### Crystals that contain sodium: selection by formation energy

Which of 13 crystals that contain sodium has a formation energy of -0.369 eV/atom, within 0.040 eV/atom? The formation energy is calculated for one candidate at a time with PBEsol in VASP 6.6.1.

For each candidate, the mean nearest-neighbour distance has already been calculated. The values are as follows.

| candidate | structure | mean nearest-neighbour distance (Å) |
|---|---|---|
| NaTlSb2Se4 | C2/m | 2.86 |
| NaHgSb | P4/nmm | 3.04 |
| NaHfCu3Se4 | P-43m | 2.50 |
| Na2Cu2TeO6 | C2/m | 2.01 |
| Na3AsS4 | I-43m | 2.44 |
| Na3Bi | Fm-3m | 3.29 |
| Na2Ga2Te3Se | Fmm2 | 2.74 |
| NaAsH4O5 | P2_1/m | 1.31 |
| Na6BiAs | P-6m2 | 3.00 |
| K3Na5S4 | P-43m | 2.93 |
| Na5Mg | P-62m | 3.50 |
| NaScTi2O6 | P4/mmm | 2.05 |
| Na6S5O | P3 | 2.26 |

Among crystals that contain sodium, a larger mean nearest-neighbour distance has mostly gone with a higher formation energy in earlier results, and the choice is guided by this. NaScTi2O6 is taken first. Its formation energy is -2.897 eV/atom. The value lies below the target, so Na5Mg, whose mean nearest-neighbour distance of 3.50 Å is larger, is calculated next, giving 0.061 eV/atom. A linear estimate from the last two results places the target near a mean nearest-neighbour distance of 3.29 Å. The closest remaining candidate is Na3Bi, at 3.29 Å, which yields -0.375 eV/atom. The result falls within the tolerance of the target, so this is the crystal being sought.